Here the strain along [100] under uniaxial stress serves as the setting to be tuned. The goal is a mean nearest-neighbour distance of 2.471 Å for Si3Ge3Sn2 (Cm), within 0.001 Å, as calculated with GFN1-xTB in tblite 0.8.0. Only the settings -2.4, -1.2, 0, +1.2 and +2.4 % are accessible in the calculations.

Starting at 0 %, the calculation returns 2.465 Å.

The last result was too low. The correction follows from the fact that stretching a crystal usually moves its atoms apart. The next run was made at +1.2 %. This gave 2.471 Å.

The target was 2.471 Å, and this result lies within the tolerance. The search therefore ends.